This section determines the biaxial strain in the (001) plane required for PdPtSi2 (Pmn2_1) to reach a density of 9.95 g/cm³ within 0.01 g/cm³. All runs were performed in VASP 6.6.1 at the PBE level. Calculations are available only at -3, -2, -1 and 0 %.

At 0 %, the first calculation yielded 9.76 g/cm³.

Because stretching a crystal usually lowers its density, a result that is too low indicates on which side the next setting lies. -2 % was therefore run, giving 9.95 g/cm³.

This lies within the tolerance, and the search was completed.